We want the biaxial strain in the (001) plane at which ZrPt3Si3Ge (Pm) has a density of states near the Fermi level of 0.346 states/eV per atom, give or take 0.004 states/eV per atom. The runs below use LAK in VASP. Before these calculations, the structures had been relaxed with a different method, PBEsol. The settings available are -2, -1, 0, +1 and +2 %. No other values can be run.

The first run, at +1 %, gives 0.379 states/eV per atom.

Too high, but a single run doesn't show the trend. A second run at −1 % gives 0.428 states/eV per atom.

A linear estimate from the last two runs says about +2.3 %. So the next run is at +2 %, the nearest available, giving 0.348 states/eV per atom.

That is within the tolerance, so the search stops here.